Our goal: tune the biaxial strain in its plane until the electron affinity of Bi2Sb4Te6Se3 (single layer) comes to 4.823 eV, to within 0.050 eV. Each run is a PBEsol calculation done in GPAW. These calculations use structures that were relaxed with a different method, PBE. Keep in mind that runs are possible only at 0, +1, +2 and +4 %, and at no other setting.

Starting at 0 %, we get 4.343 eV. Starting at the edge of the available settings gave a value below what we want. Nothing lies past that edge, so the search can only continue inward, with +2 %. That run gives 4.651 eV.

A straight line through the two most recent points crosses the target at about +3.1 %. Running at the nearest setting, +4 %, gives 4.916 eV. The target lies between the results for +2 % and +4 %, which are neighbouring settings, but neither result is within the tolerance. The closest is +4 %, with 4.916 eV. A straight line between the two results reaches 4.823 eV at about +3.3 %.

For reference, the table collects all of those runs in sequence.

| strain (%) | electron affinity (eV) |
|---|---|
| 0 | 4.343 |
| 2 | 4.651 |
| 4 | 4.916 |